Using SevenNet at the SevenNet-0 level, I search 13 crystals of space group P4/mmm for a shear modulus of 33.7 GPa, with a tolerance of 4.0 GPa, calculating one candidate at a time. The volume per atom of each candidate is known from earlier calculations and is listed in the table below.

```
candidate,volume per atom (Å³)
KBaI2Br,55.141
AlRu2Mo,14.278
K4HBr3,35.026
MnCo6Pt,11.608
TiZn2Co,13.423
Ti2CN,9.854
BaCaNb2O6,13.802
CaYAsS,24.123
MnIr,12.985
SrNb2PbO6,13.719
HfTiPC,14.627
YScN2,13.296
La6ZnInC2,28.378
```

For crystals of space group P4/mmm, earlier results indicate that the shear modulus is mostly lower where the volume per atom is larger. This guides my choice. For the first candidate, K4HBr3, the calculation gives 8.7 GPa. The result falls short of the target. I therefore choose La6ZnInC2, whose volume per atom is smaller at 28.378 Å³, and obtain 16.4 GPa. A linear estimate from the last two points gives a volume per atom of about 13.442 Å³. I therefore calculate TiZn2Co, with 13.423 Å³ the closest remaining, and get 46.3 GPa. The last two results, joined by a straight line, place the target at a volume per atom of roughly 19.725 Å³. I take CaYAsS, whose volume per atom of 24.123 Å³ is closest, and obtain 33.0 GPa. The value agrees with 33.7 GPa within the tolerance, so this crystal is the answer to the search.